Question: which of 10 point defects in crystals that contain scandium has a defect formation energy of 5.656 eV, within 0.700 eV? We calculate the defect formation energy with PBEsol in VASP, one candidate at a time.

The table lists the outward shift of the neighbours of every candidate, taken from earlier calculations.

<table>
<tr><th>candidate</th><th>crystal structure</th><th>defect</th><th>mean outward shift of neighbours (Å)</th></tr>
<tr><td>ScAlIn2O6</td><td>P-6m2</td><td>Sc vacancy, cell of 39 atoms</td><td>0.071</td></tr>
<tr><td>YScNb2O8</td><td>P2</td><td>Nb vacancy (4-fold site), cell of 23 atoms</td><td>0.427</td></tr>
<tr><td>ScBiTeO2</td><td>Fmm2</td><td>Sc vacancy, −2% biaxial strain in the (110) plane, cell of 24 atoms</td><td>0.159</td></tr>
<tr><td>YSc5N6</td><td>P-3m1</td><td>N vacancy (site 2 of 3), cell of 35 atoms</td><td>0.113</td></tr>
<tr><td>Sc4S3O3</td><td>R32</td><td>O vacancy, cell of 29 atoms</td><td>0.200</td></tr>
<tr><td>CuScO2</td><td>R-3m</td><td>O vacancy, cell of 27 atoms</td><td>-0.319</td></tr>
<tr><td>Sc2Te2Se</td><td>–</td><td>Se vacancy, sheet, cell of 34 atoms</td><td>0.289</td></tr>
<tr><td>MgSc2O4</td><td>spinel</td><td>Mg vacancy, cell of 27 atoms</td><td>0.177</td></tr>
<tr><td>ScAlGaInN4</td><td>P2/m</td><td>Sc-on-In antisite, cell of 32 atoms</td><td>-0.040</td></tr>
<tr><td>Sc2InN3</td><td>Immm</td><td>Sc-on-In antisite, +2.4% biaxial strain in the (001) plane, cell of 30 atoms</td><td>-0.062</td></tr>
</table>

The choice is guided by earlier results for point defects in crystals that contain scandium, in which a larger outward shift of the neighbours mostly meant a higher defect formation energy.

First candidate: the Sc-on-In antisite in Sc2InN3. Its defect formation energy comes out at -4.501 eV. Since that is too low, we pick a crystal with a larger outward shift of the neighbours, namely the O vacancy in Sc4S3O3 at 0.200 Å. It gives 6.216 eV. This crystal meets the condition, and the search ends here.